Target: a mean nearest-neighbour distance of 3.0532 Å for Lu8Te (P-62m), within 0.0020 Å. I vary the share of Lu replaced by Sc and calculate with r2SCAN, using the unnamed plane-wave code. I can only run the calculation at 0, 37.5, 62.5, 87.5 and 100 %.

Starting point 0 %. Result: 3.2090 Å. Since the first run sat at an extreme setting and gave too high a value, only one direction is left to search. The next run used 37.5 %. It gave 3.1601 Å. Right direction, but not far enough. I go on to 62.5 %. It gives 3.1050 Å. From a straight line through the last two runs: about 86 %. Next run at 87.5 %, the closest I can use. Result: 3.0603 Å. Right way, too small a step. I try 100 %, which gives 3.0545 Å. This result is within the tolerance, so no further runs are needed.